Calculations with PET-OMAD-S, carried out in UPET 0.3.1, are used to find the strain along [111] under uniaxial stress that brings the maximum zone-centre phonon frequency without LO shift of Si (diamond) to 501.3 cm⁻¹, within 0.7 cm⁻¹. The data cover the settings -2, -1, 0, +1 and +2 % and no others.

Starting at 0 % yields 505.9 cm⁻¹. The result exceeds the target. To find the direction, a second run follows at +1 % and yields 503.5 cm⁻¹. On a straight line through the previous two results the target falls at about +1.9 %. Running at +2 %, the nearest setting, gives 501.1 cm⁻¹. Here the result is close enough to 501.3 cm⁻¹ to fall within the tolerance, which ends the search.